# The biaxial strain in the (11-20) plane needed for a target density in NaNbS2 (P6_3/mmc)

For NaNbS2 (P6_3/mmc) we search for the biaxial strain in the (11-20) plane that gives a density of 4.09 g/cm³ within 0.02 g/cm³. Each run is a PBEsol calculation in Quantum ESPRESSO 7.5. Calculations can be done at -3, -1.5, 0, +1.5 and +3 %, and at no other setting.

A first calculation at 0 % yields 4.27 g/cm³.

The current result is too high. It helps to recall that stretching a crystal usually lowers its density. Following that, we moved to +1.5 %, with a result of 4.18 g/cm³.

The linear estimate from the two latest results is about +3.0 %. At +3 %, the nearest available setting, the result is 4.08 g/cm³.

The result lies within the tolerance, and we stop the search at this point.

For reference, here are all the runs from this entry, in the order they were done.

| strain (%) | density (g/cm³) |
|---|---|
| 0 | 4.27 |
| 1.5 | 4.18 |
| 3 | 4.08 |